The question here is at which biaxial strain in the (0001) plane the in-plane stress of HfN (NiAs type) reaches 18.78 GPa, within 2.00 GPa. Calculations with PBEsol in GPAW 26.7.0 are used to answer it. Only the settings -3, -1.5, +1.5 and +3 % can be used for the calculations.

The search begins at −1.5 %. The result is −10.02 GPa. With the result too low, the choice of the next setting follows from the fact that more stretching needs more tensile stress. Running +1.5 % gives 9.33 GPa. The straight line through the last two points crosses the target at about +3.0 %. Running at +3 %, the closest available setting, gives 17.72 GPa. The value falls within the tolerance of the target, which completes the search in three runs.